To find the shear strain between [110] and [001] at which the mean nearest-neighbour distance of Ba2TiRuO6 (Fm-3m) comes to 2.175 Å within 0.001 Å, we ran MACE-MPA-0 calculations in MACE. Only the settings 0, +1.5, +3 and +4.5 % were available for the runs.

At 0 %, the first calculation gave 2.182 Å.

After the first run at the end of the range gave too high a value, the only settings left were on one side of it. We ran +1.5 % next. The result was 2.178 Å.

From a linear estimate through the last two runs, the target lay at about +2.6 %. We ran the nearest available setting, +3 %, and got 2.175 Å.

It lay within the tolerance, and the search stopped there.